### Finding the thickness of a hydrogen-capped film with (10-11) faces at which Ge (P6_3/mmc) reaches a target minimum direct gap

The minimum direct gap of Ge (P6_3/mmc) depends on the thickness of a hydrogen-capped film with (10-11) faces. Using PBE in GPAW 26.7.0, we search for the setting that brings it to 0.48 eV, within 0.03 eV. Calculations can be carried out only at the following settings: 7.8, 10.9, 14 and 17.1 Å.

At 17.1 Å, the calculation yields 0.33 eV. An extreme setting was tried first. Its result falls short of the target, which leaves settings on one side only. Next: 10.9 Å, with 0.65 eV. The runs at 10.9 Å and 17.1 Å fall on either side of the target, so we continue at 14 Å and obtain 0.49 eV. Since this is within the tolerance, the search is complete.